# Determination of the biaxial strain in the (001) plane yielding a specified volume per atom for NiAs2 (Pnnm)

For NiAs2 (Pnnm), the biaxial strain in the (001) plane that brings the volume per atom to 16.319 Å³ within 0.020 Å³ was sought through calculations with PBEsol in CP2K. The settings available for the runs are limited to 0, +0.75, +1.5 and +2.25 %.

The calculation at 0 %, the first of the series, gave 16.196 Å³. Because stretching a crystal usually gives it more volume, a value that is too low indicates on which side the next setting should lie. Accordingly, +1.5 % was tried, with a result of 16.434 Å³. By a linear estimate, the target is reached at about +0.78 %. The run at the nearest setting, +0.75 %, yielded 16.309 Å³. The value agrees with the target of 16.319 Å³ within the tolerance, and the search was therefore stopped after three runs.